# On the share of Se replaced by Te required for a given lattice parameter c of Cd2SeS (P3m1)

For Cd2SeS (P3m1), the share of Se replaced by Te is sought at which the lattice parameter c comes to 7.184 Å, within 0.010 Å. Each run is a calculation with PBE in the unnamed code. The set of settings at which calculations were possible is limited to 0, 33.3, 66.7 and 100 %.

The first calculation, at 33.3 %, gives 7.087 Å. Being too low, the first value calls for a second run, since the appropriate direction cannot be inferred from one result. At 100 %, the value is 7.272 Å.

On a linear estimate from the last two points, the target should be reached at roughly 68 %. At 66.7 %, the nearest setting available, the calculation gives 7.178 Å. The result is therefore within the tolerance, and the search concludes.